The aim is to identify which of 13 crystals of space group P-6m2 has an elastic constant C11 of 179.64 GPa, to within 10.00 GPa. The elastic constant C11 is calculated with GFN1-xTB in tblite 0.8.0, one candidate at a time.

Earlier calculations provide the mean nearest-neighbour distance for every candidate. These values are collected below.

```
candidate  mean nearest-neighbour distance (Å)
NbWMo2S8                                2.4384
TaWMo2S8                                2.4434
WMoSe2S2                                2.4868
NbW3S8                                  2.4212
BN                                      1.4462
BAs                                     1.9297
WSeS                                    2.4675
AlB5P6                                  1.9907
Ge3C                                    2.1442
TaMo3S8                                 2.4563
HfW3S8                                  2.4462
BP                                      1.8630
NbW2MoS8                                2.4282
```

As earlier results for crystals of space group P-6m2 show, those with a larger mean nearest-neighbour distance mostly have a lower elastic constant C11, and this relationship informs the order in which candidates are examined.

For AlB5P6, the first crystal considered, the elastic constant C11 comes out as 275.63 GPa. This value is too high, so a crystal with a larger mean nearest-neighbour distance is considered next: NbW3S8, whose mean nearest-neighbour distance is 2.4212 Å. It gives 179.94 GPa. As this value is within the tolerance of the target, the search is concluded, and this crystal is the one sought.